### Crystals that contain indium: locating a crystal with a prescribed minimum direct gap

To identify a crystal with a minimum direct gap of 0.285 eV (tolerance 0.070 eV) among 11 crystals that contain indium, PBE calculations were run in VASP 6.6.1 for one candidate at a time. For each candidate, the volume per atom was already available from earlier calculations and is listed here.

| candidate | volume per atom (Å³) |
|---|---|
| Al4InAs2P3 (R3m) | 22.966 |
| MgGaInO4 (R3m) | 12.077 |
| ScGaIn2O6 (P-6m2) | 12.635 |
| Y3Sc3InN7 (R3m) | 13.102 |
| GaInBP3 (Cm) | 19.051 |
| Y3Al2InN6 (P3m1) | 15.409 |
| ScIn3O6 (Cm) | 13.414 |
| LiInO2 (Cmmm) | 13.718 |
| Sc2AlIn3N6 (P2/m) | 11.815 |
| Al5InN6 (P2/m) | 9.241 |
| ScZnInC2 (P-4m2) | 15.733 |

Candidates were selected using the trend found earlier for crystals that contain indium: a larger volume per atom mostly came with a smaller minimum direct gap.

1. For LiInO2, the first crystal calculated, the result was 1.401 eV.
2. The result was too high, so a crystal with a larger volume per atom was chosen next: GaInBP3, with a volume per atom of 19.051 Å³. It gave 0.309 eV.

With this result, the crystal that was looked for had been found.